### How to find the share of Cu replaced by Li that gives VCu3S4 (P-43m) a wanted density

Here we search for the share of Cu replaced by Li that gives VCu3S4 (P-43m) a density of 2.36 g/cm³, with a tolerance of 0.10 g/cm³, by running PET-OMAD-S calculations in UPET 0.3.1. Runs are available at 0, 33.3, 66.7 and 100 % and at no other settings.

Our starting point is 0 %, which gives 4.08 g/cm³. The value from the first run, made at the end of the range, is too high. The remaining settings all lie on one side, so 33.3 % comes next. It yields 3.13 g/cm³. The straight line through our last two points crosses the target near 60 %. Running at 66.7 %, the closest setting, gives 2.31 g/cm³. This result is close enough to the target, so the search stops after three runs.